The following runs, performed with PBEsol in the unnamed plane-wave code, seek the share of Ti replaced by Zr that brings the lattice parameter a of BaTiO3 (cubic perovskite) to 4.0220 Å, with a tolerance of 0.0100 Å. Calculations are available only at the following settings: 0, 25, 50, 75 and 100 %.

The first run, at 50 %, gives 4.0758 Å. The value is too high, and one run alone does not indicate how the setting should change. A second calculation at 75 % yields 4.1285 Å. A linear estimate based on the last two results places the target near 24 %. The closest setting that can be used is 25 %, and it yields 4.0228 Å. This value meets the target of 4.0220 Å within the tolerance, which concludes the search.